### Finding the strain along [11-20] under uniaxial stress that gives NbN (WC type) a chosen mean nearest-neighbour distance

At which strain along [11-20] under uniaxial stress does the mean nearest-neighbour distance of NbN (WC type) reach 2.2100 Å, within 0.0010 Å? We answer this with r2SCAN calculations in the unnamed code. The setting must come from the list -3, -2, -1 and 0 %, as these are the only values at which a run is possible.

A first calculation at 0 % returns 2.2304 Å. The value so far is too high. Since stretching a crystal usually moves its atoms apart, the next run moves to −2 %, which gives 2.2171 Å. A straight line through the last two runs reaches the target at about −3.1 %. The nearest available setting is −3 %, and it gives 2.2105 Å. With this value inside the tolerance, the search stops. It takes three runs in all.